Target: a density of 6.435 g/cm³ ± 0.020 g/cm³ for SrZr2PbO6 (Pmm2). The setting varied is pressure, and each run is a MACE-MPA-0 calculation in MACE. The available settings are limited to 0, 2.5, 5 and 7.5 GPa.

At 0 GPa, the starting point, the result is 6.320 g/cm³. The current value is too low, and pressure raises the density. The search therefore continued with 2.5 GPa, which produced 6.440 g/cm³.

This is within the tolerance of the target, so the search ends here. An interpolation between the calculated points places exactly 6.435 g/cm³ at about 2.40 GPa.